The target is an electron affinity of 3.59 eV, within 0.07 eV. The candidates are 9 films that contain tin. They are calculated one after the other with PW91 in VASP. Structure relaxation was done separately, with PBE. The table lists the band gap of each candidate from earlier calculations.

```
candidate,crystal structure,film,band gap (eV)
Sn5Se3S2(11-20),R-3m,8.4 Å,0.9
SnGeSiC(11-20),P3m1,7.5 Å,0.2
GeSn(110),zinc blende,"4.4 Å, H-capped",1.4
ZnSnO3(11-20),R3c,10.7 Å,0.8
ScSnSe2I(100),I-4m2,9.0 Å,1.4
SnPb2Se2S(11-20),P3m1,8.6 Å,1.0
SnPb2SeS2(11-20),P3m1,8.5 Å,1.1
Si2Sn(11-20),P3m1,"4.1 Å, H-capped",2.0
SnS2(001),Fd-3m,13.2 Å,0.8
```

Earlier results for films that contain tin show that a larger band gap mostly goes with a smaller electron affinity. This guides the choice among these candidates.

The first candidate is ZnSnO3(11-20). Its electron affinity comes out at 6.19 eV.

Too high. Next comes Si2Sn(11-20), whose band gap is larger at 2.0 eV. Its result is 3.10 eV.

The result is below the target, so we pick a crystal with a smaller band gap. This is GeSn(110), with 1.4 eV. It yields 3.60 eV.

The result matches the target within the tolerance. The search ends with this crystal after three runs.